We searched among 8 crystals that contain tellurium for one with a density of 5.8 g/cm³, within 0.1 g/cm³, calculating the density with PET-OMAD-S in UPET for one candidate at a time.

Each candidate's mean atomic mass was known beforehand and is given in the table below.

```
candidate,structure,mean atomic mass (u)
Mg4TeSe2S,P3m1,52
BaTe3,P-42_1m,130
GeSn4PbTe6,C2/m,127
LiSbTe2,P-3m1,96
In3SbTe5Se,Cm,118
Zn2Cd4TeS5,P3m1,72
MgCd5Te3Se2S,Cm,97
GeSn2Te2Se2,C2/m,103
```

The choice of candidates was guided by earlier results for crystals that contain tellurium, in which a higher mean atomic mass mostly goes together with a higher density. We began with GeSn2Te2Se2, for which the calculation yields 6.3 g/cm³. This is above the target, so we turned to a crystal with a lower mean atomic mass, namely LiSbTe2 (96 u), which gives 5.8 g/cm³. With agreement within the tolerance, this crystal is the one sought, found after two runs.